For KBiO2 (R-3m), the pressure is sought that gives a volume per atom of 17.20 Å³ to within 0.08 Å³. Each setting is evaluated with PBE+D3 in SIESTA. Because the runs were restricted to 0, 2.5, 5 and 7.5 GPa, intermediate settings are not considered here.

A first calculation is made at 0 GPa and gives 17.86 Å³. Given that pressure lowers the volume per atom, and that the present value is too high, the setting 2.5 GPa follows. Its result is 17.24 Å³. With this value inside the tolerance, no further runs are needed.